Using PBE in Quantum ESPRESSO 7.5, we will search for the pressure at which the effective hole mass of BaClF (P4/nmm) comes to 1.496 mₑ, allowing a deviation of 0.010 mₑ. Keep in mind that runs can only be done at the following settings: 0, 1.5, 3 and 4.5 GPa.

At 0 GPa, the first run comes out at 1.698 mₑ. The first run already used a setting at the end of the range, and its value came out too high. That leaves only the settings on one side of it, so the next run uses 1.5 GPa. It gives 1.582 mₑ. Next, we draw a straight line through the last two points. It meets the target near 2.6 GPa, so we run at 3 GPa, the closest setting, and get 1.494 mₑ. That is within the tolerance of the target, so the search is finished.